Searching crystals that contain tungsten for a target maximum atomic spin moment

The search covers 10 crystals that contain tungsten. The goal is a maximum atomic spin moment of 3.57 μB, within 0.10 μB. Each candidate is calculated in turn with PW91 in GPAW 26.7.0. The crystal structures used here were relaxed beforehand with PBEsol.

Earlier calculations give the density of states near the Fermi level for each candidate. They are listed below.

```
candidate         DOS within 0.2 eV of the Fermi level (states/eV per atom)
MnWO4 (Cmmm)                                                          0.338
Zn2FeW (P4/mmm)                                                       0.484
Ba2CoWO6 (Fm-3m)                                                      0.473
Co3Ru2W (P3m1)                                                        1.152
MnW (CsCl type)                                                       1.498
MnW (Cmmm)                                                            0.867
Co4Ir2WMo (Amm2)                                                      0.775
Al5CoW2 (P4/mmm)                                                      0.408
Ba2FeWO6 (Fm-3m)                                                      0.224
Co2W (I4/mmm)                                                         1.424
```

For crystals that contain tungsten, earlier results link density of states near the Fermi level and maximum atomic spin moment. A higher density of states near the Fermi level usually comes with a smaller maximum atomic spin moment. The next candidate is chosen on this basis.

The first calculation, for Al5CoW2, gives 1.24 μB. This is below the target. A candidate with a lower density of states near the Fermi level is needed, and Ba2FeWO6 (0.224 states/eV per atom) is chosen. It gives 3.61 μB. This crystal is the one sought. No further candidates need checking.